It is to be determined which of 14 crystals that contain nitrogen reaches a minimum direct gap of 3.26 eV, with a tolerance of 0.20 eV. The calculations are run one candidate at a time in VASP, with DD-RSH-CAM. Prior to these calculations, the structures were relaxed with r2SCAN.

For each candidate, the mean atomic mass is known beforehand. These values are listed here.

```
candidate         mean atomic mass (u)
Al2In3N5 (I-4m2)                 46.85
BaMg2N2 (P-3m1)                  42.79
MgScNO (P4/mmm)                  24.82
Y2AlInN4 (P3m1)                  46.96
Li2TiN2 (P-3m1)                  17.95
Si2PN3 (P2_1)                    21.53
Si2GeSn3N8 (Cm)                  42.64
Sc3GaN4 (R-3m)                   32.58
Si3N4 (P6_3/m)                   20.04
Mg2PN3 (Cmc2_1)                  20.27
Mg2SbN3 (Cmc2_1)                 35.40
Sc2AlInN4 (P3m1)                 35.97
SrCa2N2 (P-3m1)                  39.16
GaAl3N4 (P-43m)                  25.84
```

Previous calculations on crystals that contain nitrogen mostly show a smaller minimum direct gap for those with a higher mean atomic mass. The search was guided accordingly.

First, Al2In3N5 is tried, giving 1.93 eV. Since the value is too low, a lower mean atomic mass is looked for. SrCa2N2 (39.16 u) is chosen and gives 3.15 eV. With this, the sought crystal is found, and no further candidates were calculated.